For TiNbCrN3 (P-3m1), the question is which strain along [0001] under uniaxial stress gives a volume per atom of 9.901 Å³ within 0.006 Å³. It is answered with PET-OMat-S calculations, run in UPET. Only the settings 0, +1.2, +2.4 and +3.6 % are available for runs.

At 0 %, the first run yields 9.777 Å³.

It is known that stretching a crystal usually gives it more volume. As the value obtained so far is too low, the search moves to +1.2 %, and the result there is 9.820 Å³.

The last two results, joined by a straight line, reach the target at about +3.5 %. A run at +3.6 %, the nearest setting, gives 9.898 Å³.

This is close enough to the target to fall within the tolerance, and the search finishes with three runs.

The runs described so far are gathered below, listed in the order in which they were performed.

| strain (%) | volume per atom (Å³) |
|---|---|
| 0 | 9.777 |
| 1.2 | 9.820 |
| 3.6 | 9.898 |